Screening crystals that contain titanium by mean nearest-neighbour distance

Calculations with PBEsol in Quantum ESPRESSO 7.5 are used to find which of 14 crystals that contain titanium reaches a mean nearest-neighbour distance of 2.130 Å, within 0.030 Å. We go through the candidates one by one.

We start from what is known. The following table lists the mean atomic mass of each candidate.

```
candidate	structure	mean atomic mass (u)
Ti2VC3	I4/mmm	30.5
MgTi	CsCl type	36.1
Hf2TiTaSi4	Pmmm	87.3
MgTiO3	I4/mcm	24.0
HfTiSi2O8	I-4m2	34.2
Ti2CrN3	P-3m1	31.6
Ti7NbN8	C2/m	33.8
Ti2TaSi4Ge2	C222	59.4
TiPdSi2	P4/mmm	52.6
Ti2CN	P-3m1	30.4
CaTi2PbO6	R3m	43.9
TiNbV2O8	Immm	30.9
TiCoSi	P-62m	45.0
Ti7C3N4	I4mm	30.5
```

We can make use of earlier results for crystals that contain titanium. In those, the mean atomic mass and the mean nearest-neighbour distance mostly rise together, so a higher mean atomic mass points to a larger mean nearest-neighbour distance. Our first calculation is for MgTi. The mean nearest-neighbour distance is 2.879 Å. The value is above the target. We therefore choose MgTiO3, which has a lower mean atomic mass of 24.0 u, and obtain 1.982 Å. Following the straight line through the last two results leads to a mean atomic mass near 26.0 u. The best match left is Ti2CN, at 30.4 u. Its value is 2.126 Å. This crystal meets the target of 2.130 Å. The search took three runs.